This section records a search for the strain along [010] under uniaxial stress at which the transverse strain of GeSnSe2 (Pm) equals 0.550 % to within 0.070 %. All runs used r2SCAN+rVV10 in VASP. The answer has to come from runs at -1.5, -0.75, +0.75 and +1.5 %, as I cannot run at any other setting.

My first run was at +1.5 %, and the result is −0.626 %. So far the value is too low. Since a crystal that is stretched in one direction usually shrinks across it, I moved to +0.75 %, which gives −0.328 %. A straight line through the last two runs reaches the target at about −1.46 %. The nearest setting available is −1.5 %, which gives 0.748 %. A straight line through the two latest runs points to about −1.09 %. The nearest available setting is −0.75 %, where I obtained 0.381 %. Neither −1.5 % nor −0.75 % gives a result within the tolerance, although 0.550 % lies between the two, and no setting lies between them. I report −0.75 % as the closest, at 0.381 %. A straight line through both results meets 0.550 % at about −1.10 %.

The following table repeats each run described above, in the sequence in which it was made.

```
strain (%)  transverse strain (%)
1.5                        −0.626
0.75                       −0.328
−1.5                        0.748
−0.75                       0.381
```